**Crystals that contain niobium: which one has the wanted formation energy**

The target is a formation energy of -0.3861 eV/atom, with a tolerance of 0.0200 eV/atom. There are 11 crystals that contain niobium to choose from. Each formation energy comes from an AM05 calculation in VASP 6.6.1. Earlier calculations give the volume per atom for every candidate. They are listed here.

```
candidate     structure  volume per atom (Å³)
TaNbRhRu5          Pmm2                  14.2
TiTaNb2            P4mm                  17.3
NbW2Mo             P2/m                  15.9
Nb3W5             Im-3m                  16.2
NbP            P6_3/mmc                  18.8
NbWMo2Si4Ge4         P1                  14.3
Nb3Co3Si2Ge         P-6                  13.4
Nb2GaC         P6_3/mmc                  14.3
Nb6GaPb            Pm-3                  17.9
Nb3B2            P4/mbm                  12.5
NbAlCN             P3m1                  12.4
```

Earlier results for crystals that contain niobium show a trend. Those with a larger volume per atom mostly have a higher formation energy. This trend guides the choice of candidates.

First, Nb3Co3Si2Ge is calculated. It gives -0.6410 eV/atom. The value is too low. The next crystal, NbW2Mo, has a larger volume per atom of 15.9 Å³. The result is -0.0491 eV/atom. This lies above the target. Next is NbWMo2Si4Ge4, whose volume per atom is smaller, at 14.3 Å³. Its result is -0.3999 eV/atom. This crystal is the one that was searched for.